# LiBeAs (P4/nmm): finding the biaxial strain in the (100) plane that gives a chosen volume per atom

The task is to find the biaxial strain in the (100) plane that gives LiBeAs (P4/nmm) a volume per atom of 13.41 Å³, to within 0.08 Å³. The volume per atom is calculated with r2SCAN+D3(BJ) in GPAW. The settings open to calculation are -3, -1.5, 0, +1.5 and +3 %.

A first calculation at +1.5 % gives 14.54 Å³. The value so far is too high. It is known that stretching a crystal usually gives it more volume. The next setting is therefore −1.5 %, on the side this points to. It gives 13.76 Å³.

A straight line through the last two runs reaches the target at about −2.8 %. The nearest available setting is −3 %, and it gives 13.38 Å³. The result falls within the tolerance around the target. The search is complete after three runs.